### Finding the biaxial strain in the (111) plane that gives Cu2O (Pn-3m) the volume per atom we want

The question here is simple: which biaxial strain in the (111) plane gives Cu2O (Pn-3m) a volume per atom of 13.26 Å³, to within 0.01 Å³? We answer it step by step with PBE calculations in the unnamed code. We are limited to a fixed set of settings here, namely 0, +1, +2 and +3 %, so no other values can be chosen.

The first run, at +3 %, gives 13.34 Å³. At the moment the value is too high. It helps to recall that stretching a crystal usually gives it more volume. Following this, we choose +2 %, and the result is 13.30 Å³.

Using a linear estimate based on the last two runs, the target should lie at about +1.0 %. We try +1 %, the nearest available setting, which gives 13.27 Å³. That falls within the tolerance, and the search is complete.